The aim here is to find the strain along [010] under uniaxial stress at which the volume per atom of AlGa6InSb6As2 (Imm2) reaches 28.11 Å³, within 0.02 Å³. This is done with calculations using PET-OMat-S+D3(BJ) in UPET. Only a fixed set of settings is available for the runs, namely -2.4, -1.6, -0.8 and 0 %.

At -2.4 %, the first calculation gives 27.84 Å³. At this stage the value is too low. Since stretching a crystal usually gives it more volume, the search moved to -1.6 %, and the calculation there gave 27.96 Å³. A linear estimate from the last two runs gives about -0.60 %. The next run is therefore made at -0.8 %, the nearest available setting, and gives 28.07 Å³. The direction was right, but the step was not large enough, so 0 % is tried next and gives 28.18 Å³. Between -0.8 % and 0 % there are no further settings to try, and the target of 28.11 Å³ lies between their results without either being within the tolerance. The closest result is 28.07 Å³, obtained with -0.8 %. A straight line between the two points crosses the target at about -0.51 %.

The following table gathers every run from this section, listed in the order they were made.

```
strain (%)  volume per atom (Å³)
-2.4                       27.84
-1.6                       27.96
-0.8                       28.07
0                          28.18
```